This memo describes a search among 11 crystals that contain selenium for a crystal whose Debye temperature is 178.88 K, within 8.00 K. Each candidate is calculated in turn with PET-MAD-S 1.6 in UPET. For each candidate, the mean atomic mass is already known and is given in the following table.

| candidate | structure | mean atomic mass (u) |
|---|---|---|
| CdSe | zinc blende | 96 |
| Zn3CdTeSe2S | Pmm2 | 78 |
| Cd2Hg3Te4Se | C2 | 142 |
| Mg3Be2Se4S | I-4m2 | 44 |
| Zn4TeSe2S | Pm | 72 |
| Tl3AsSeS2 | Cm | 119 |
| Hf4SeS7 | R3m | 85 |
| Li2AsPSe4 | P1 | 54 |
| Al4Cd2Se3S5 | Cm | 52 |
| Zn3Te2Se | P3m1 | 88 |
| SrLi4Se2Br2 | P4/mmm | 48 |

Among crystals that contain selenium, a higher mean atomic mass has mostly gone together with a lower Debye temperature in earlier results, and the search uses this to choose the next candidate. The search begins with Zn3CdTeSe2S. Its Debye temperature is 248.49 K. That is too high. A candidate with a higher mean atomic mass is needed, so Tl3AsSeS2 (119 u) comes next and gives 109.51 K. A linear estimate puts the target at a mean atomic mass of about 99 u. Of the remaining crystals, CdSe comes closest with 96 u, and its calculation gives 181.53 K. The result lies within the tolerance, which makes this the crystal the search set out to find.